To find the biaxial strain in the (0001) plane that brings the volume per atom of BiFeO3 (R3c) to 13.071 Å³ within 0.020 Å³, a series of SevenNet-l3i5 calculations was run in SevenNet. Calculations are, however, available only at 0, +0.75, +1.5 and +2.25 %, so the answer must be drawn from these settings alone.

We begin at 0 %, which gives 12.937 Å³.

It is known that stretching a crystal usually gives it more volume. As the result obtained so far is too low, the search moves accordingly to +0.75 %, where the value is 13.061 Å³. As this is within the tolerance of the target, the search is complete, having required two runs in all.